This search targets a density of 8.925 g/cm³, within 0.030 g/cm³, for ZrSnPb2O6 (Amm2). The variable is the pressure, and PBEsol calculations in GPAW supply each value. Only the settings 0, 3, 6 and 9 GPa enter the calculations, so the answer must come from among them.

The first run, at 0 GPa, gives 8.512 g/cm³. The current result is too low, and pressure raises the density. The next run therefore uses 3 GPa and yields 8.693 g/cm³.

The linear estimate from the last two runs points to about 6.8 GPa. We run the nearest available setting, 6 GPa, and obtain 8.861 g/cm³. We continue in the same direction to 9 GPa, since the last step did not go far enough. It gives 9.019 g/cm³. Between the adjacent settings 6 GPa and 9 GPa, the result passes through 8.925 g/cm³, but neither setting comes within the tolerance. Of the two, 6 GPa lies closer, giving 8.861 g/cm³. Interpolating linearly, the target corresponds to roughly 7.2 GPa.

The following table collects each run in turn, from first to last.

| pressure (GPa) | density (g/cm³) |
|---|---|
| 0 | 8.512 |
| 3 | 8.693 |
| 6 | 8.861 |
| 9 | 9.019 |